Using Quantum ESPRESSO with PBEsol, we search for the biaxial strain in the (110) plane at which the volume per atom of SrCu2O2 (I4_1/amd) equals 14.288 Å³ to within 0.004 Å³. We are restricted here to a fixed set of settings, namely 0, +0.5, +1 and +1.5 %.

At +1.5 %, the first calculation yields 14.388 Å³.

We know that stretching a crystal usually gives it more volume. With the current value too high, this points to +1 % as the next setting, and the run there gives 14.339 Å³.

By a linear estimate through the last two runs, the target lies near +0.48 %. The run at +0.5 %, the nearest available setting, gives 14.297 Å³.

Since the last step went the right way without going far enough, we take 0 %, further along. It yields 14.288 Å³.

Since this falls within the tolerance, the search ends after four runs.